The target is a band gap of 3.59 eV, within 0.20 eV. The candidates are 10 crystals of space group R-3. Each run uses WC in FLEUR MaX-R8.1 on one candidate. The structures used here come from an earlier relaxation with r2SCAN.

For every candidate, the mean atomic mass is already known. It is given in the table below.

```
candidate  mean atomic mass (u)
In6WO12                    56.0
MgSiO3                     20.1
LiSbO3                     35.3
LiBiO3                     52.8
PdPt3Se8                  110.3
TeSeO6                     37.8
La3Pt2                    161.4
Zr3CN                      59.9
LiNbO3                     29.6
CaSnO3                     41.4
```

For crystals of space group R-3, earlier results link mean atomic mass and band gap. A higher value of one mostly comes with a lower value of the other. The choice of candidates follows this.

The first run is for LiNbO3. It gives 3.97 eV.

The result is too high. So the search turns to a higher mean atomic mass. The choice is TeSeO6, at 37.8 u. Its result is 1.17 eV.

This is below the target. The next crystal is LiSbO3, whose mean atomic mass of 35.3 u is lower. It gives 3.11 eV.

The mean atomic mass of the wanted crystal is expected between 29.6 u and 35.3 u. This follows from the results so far and the rule used in the search. No untried candidate falls between these values. The search closes after three runs. The nearest result is that of LiNbO3, at 3.97 eV.